I searched for the biaxial strain in the (001) plane at which the calculated band gap of WMoO6 (Amm2) equals 1.63 eV within 0.03 eV. All runs used r2SCAN in the unnamed plane-wave code. I could run the calculations only at the following settings: -2, -1, 0, +1 and +2 %.

My first calculation was made at 0 % and gave 1.85 eV.

Too high a value and no indication of direction led to a second run, at -2 %, which yielded 2.12 eV.

According to a linear estimate, the target lies at about +1.6 %. The run at +2 %, as close to this as the settings allow, gave 1.61 eV.

The result meets the target of 1.63 eV within the tolerance, which ended the search after three runs.